A screen of crystals of space group R3 that contain chlorine for a desired band gap

This section seeks, among 9 crystals of space group R3 that contain chlorine, a crystal whose band gap equals 3.98 eV to within 0.10 eV, with each candidate calculated in turn using PBE+D3(BJ) as implemented in VASP 6.6.1. Previous calculations supply the formation energy of all candidates considered here, which are listed in the following table.

| candidate | formation energy (eV/atom) |
|---|---|
| SnPbCl6 | −1.140 |
| Ti2Br3Cl3 | −1.557 |
| Ni3P3TeCl3 | −0.221 |
| Sc2Br3Cl3 | −2.102 |
| CdGeCl6 | −0.988 |
| HfCdCl6 | −1.662 |
| ScGaCl6 | −1.702 |
| TiPbCl6 | −1.496 |
| LuScCl6 | −2.321 |

Previous results for crystals of space group R3 that contain chlorine suggest an opposing trend: where the formation energy is higher, the band gap is mostly smaller, and the search draws on this. For the first candidate, Ti2Br3Cl3, the result is 0.00 eV. This falls short of the target, and the search therefore turns to a crystal with a lower formation energy, namely LuScCl6 (−2.321 eV/atom). Its result is 3.92 eV. With this result, the crystal in question is identified as the one that was sought, after two runs in total.